Among 10 crystals of space group P4/nmm, a crystal is sought whose volume per atom is 24.9 Å³, within 0.1 Å³. Each candidate is calculated in turn with PBEsol, using the unnamed plane-wave code.

The mean atomic mass is already known for each candidate and is listed below.

```
candidate  mean atomic mass (u)
LaCuSeO                   74.36
CuBiSeO                   91.87
CaO                       28.04
ZrSiS                     50.46
TiGeSb                    80.75
LuCrAsO                   79.47
WTe                      155.72
NaFeAs                    51.25
LaFePO                    60.43
BeS                       20.54
```

For crystals of space group P4/nmm, previous results indicate that the volume per atom is mostly larger where the mean atomic mass is higher. Candidates are chosen accordingly.

The first candidate is NaFeAs, whose volume per atom comes out as 17.1 Å³. Since the result is too low, WTe is chosen next for its higher mean atomic mass of 155.72 u. The result is 24.9 Å³. This crystal fulfils the requirement. No further candidates are examined.